An electron affinity of 3.62 eV, within 0.10 eV, is the target of this search among 14 films with (11-20) faces. For each candidate, the electron affinity is obtained from a separate r2SCAN calculation in VASP 6.6.1. Prior to these calculations, all structures were relaxed with PBE. The following table lists the band gap of every candidate, as known from earlier calculations.

| candidate | crystal structure | film | band gap (eV) |
|---|---|---|---|
| MgZn2HgO4(11-20) | P3m1 | 8.4 Å | 1.02 |
| Zn4CdSe5(11-20) | R3m | 4.1 Å | 2.65 |
| Cs2O(11-20) | R-3m | 10.6 Å | 0.79 |
| LiCoO2(11-20) | R-3m | 8.5 Å | 0.28 |
| Al2CS(11-20) | P3m1 | 6.9 Å | 1.88 |
| AlGaSbP(11-20) | R3m | 8.3 Å | 1.19 |
| Al4InSb5(11-20) | R3m | 4.5 Å | 1.63 |
| Sc2Al5Ga3N10(11-20) | – | 8 Å, Sc at the surface | 2.67 |
| Al2Ga2InAs5(11-20) | R3m | 8.2 Å | 1.42 |
| Zn2SeS(11-20) | R3m | 7.9 Å | 2.60 |
| RbLaO2(11-20) | R-3m | 7.5 Å | 2.58 |
| ScTlS2(11-20) | P6_3/mmc | 5.7 Å | 1.74 |
| Ge2SnTeSe2(11-20) | P3m1 | 4.2 Å | 1.23 |
| Al3SbAs2(11-20) | P3m1 | 8.3 Å | 1.21 |

The choice of candidates is guided by earlier results for films with (11-20) faces, in which a larger band gap mostly goes with a smaller electron affinity.

The search starts with AlGaSbP(11-20), which gives 4.05 eV. A larger band gap is sought in the next candidate because the last result lies above the target. This leads to Al2Ga2InAs5(11-20), with 1.42 eV, which gives 3.95 eV. This result is above the target, so a crystal with a larger band gap is taken next: Al4InSb5(11-20), whose band gap is 1.63 eV. It gives 3.67 eV. This crystal is therefore accepted as the one looked for, and the search is concluded.